# HfTi2Nb2N5 (R3m): finding the strain along [11-20] under uniaxial stress that gives a chosen volume per atom

At what strain along [11-20] under uniaxial stress does the volume per atom of HfTi2Nb2N5 (R3m) reach 10.116 Å³, within 0.007 Å³? Calculations with PBEsol in VASP answer this question. Runs are possible at -3, -2, -1 and 0 % and at no other setting.

A first calculation at 0 % gives 10.201 Å³. At this stage the value is too high. Because stretching a crystal usually gives it more volume, the search moves to −1 %. The result is 10.155 Å³. The last two runs define a straight line. It meets the target at roughly −1.8 %, so the next run is at −2 %. The value is 10.111 Å³. With this result the target is met within the tolerance. In total the search took three runs.

The following table gathers the runs just described. Their order is the order of execution.

```
strain (%),volume per atom (Å³)
0,10.201
-1,10.155
-2,10.111
```